At what biaxial strain in the (001) plane does the in-plane stress of Ba2NbFeO6 (Amm2) come to −3.0 GPa, give or take 0.4 GPa? This search answers the question with PBE calculations run in VASP. Runs are available at -1.6, -0.8, +0.8 and +1.6 % and at no other settings.

A first calculation at +1.6 % returns 3.5 GPa.

The value obtained so far is too high. Since more stretching needs more tensile stress, the next run uses −0.8 %, which gives −1.7 GPa.

From the last two results, a linear estimate places the target at roughly −1.40 %. The run at −1.6 %, the nearest available setting, yields −3.8 GPa.

The search ends without a match. The target of −3.0 GPa falls between the results of −1.6 % and −0.8 %, which are adjacent among the available settings, yet neither comes within the tolerance. Of the two, −1.6 % is closer, at −3.8 GPa, and linear interpolation puts the target near −1.30 %.